# Finding the strain along [100] under uniaxial stress at which CuPt (P4mm) reaches a target density

The task is to find the strain along [100] under uniaxial stress at which CuPt (P4mm) has a density of 16.67 g/cm³, to within 0.01 g/cm³. Calculations with LDA, performed in VASP, provide the answer. Calculations can be carried out only at the following settings: -4.5, -3, -1.5 and 0 %.

A first calculation is made at -4.5 %. The result is 16.73 g/cm³. Because the current value is too high and stretching a crystal usually lowers its density, the setting is moved accordingly. The run at -1.5 % gives 16.62 g/cm³. From the last two runs, a linear estimate gives about -2.9 %. The next run is made at -3 %, the setting closest to it, with the result 16.67 g/cm³. The result falls within the tolerance, and the search stops after three runs.